For ReO3 (ReO3 type), the pressure that gives a volume per atom of 12.98 Å³, within 0.03 Å³, is sought here with PBEsol in Quantum ESPRESSO. The accessible settings are limited to 0, 5, 10 and 15 GPa, and no intermediate values can be run.

The first run, at 0 GPa, gives 13.21 Å³. Physically, pressure lowers the volume per atom. The value so far being too high, the next run uses 10 GPa and produces 12.75 Å³. Next, a linear estimate through the last two runs gives about 5.0 GPa, so the run is made at 5 GPa, the nearest available. It gives 12.97 Å³. The search is complete, since this value is within the tolerance.

In order of execution, the runs discussed so far are summarized below.

```
pressure (GPa)  volume per atom (Å³)
0                              13.21
10                             12.75
5                              12.97
```